Task for LiHF2 (R-3m): tune the biaxial strain in the (0001) plane until the in-plane stress hits 1.6 GPa, within 0.2 GPa. All runs use PBE+D3(BJ) in Quantum ESPRESSO 7.5. We can run the calculations only at -2, -1, +1 and +2 %.

We begin with +1 %, which yields 0.8 GPa.
So far the value is too low, and more stretching needs more tensile stress. This points to +2 % as the next setting. It gives 1.6 GPa.
That is within the tolerance. The search takes two runs in total.